Problem: which of 12 crystals of two elements has an effective hole mass of 0.32 mₑ, within 0.08 mₑ? I calculate the effective hole mass with LDA in SIESTA, one candidate at a time. All structures were first relaxed with PBEsol, and I used them as they were. From earlier calculations, the candidates have the following minimum direct gaps.

\begin{tabular}{lrr}
\hline
candidate & structure & minimum direct gap (eV) \\
\hline
AlSb & wurtzite & 0.99 \\
AlAs & wurtzite & 1.77 \\
Nb2O5 & Pmm2 & 2.00 \\
BAs & zinc blende & 3.36 \\
SiO2 & P4\_32\_12 & 5.53 \\
BaF2 & Pnma & 6.88 \\
PbF2 & Pnma & 4.39 \\
AlN & wurtzite & 4.40 \\
CaF2 & Pnma & 7.54 \\
Si9Ge & Cm & 0.85 \\
Si3Ge & Cm & 0.61 \\
GeC & R-3m & 1.80 \\
\hline
\end{tabular}

Among crystals of two elements, a larger minimum direct gap has mostly gone with a larger effective hole mass in earlier results, and this guides my choice.

First I calculate CaF2: 2.13 mₑ. The value is too high, so the next candidate is Nb2O5, with a smaller minimum direct gap of 2.00 eV. It yields 1.90 mₑ. The result is above the target. Next I try Si3Ge, whose minimum direct gap is smaller (0.61 eV), and obtain 0.18 mₑ. I draw a straight line through the last two results. It meets the target at a minimum direct gap near 0.72 eV, so I take Si9Ge, with 0.85 eV, and get 0.20 mₑ. Too low. I move to a larger minimum direct gap and choose AlSb (0.99 eV), which gives 0.20 mₑ. To bring the value up I need a larger minimum direct gap, so I calculate AlAs (1.77 eV) and find 0.28 mₑ. This crystal meets the requirement, and the search ends.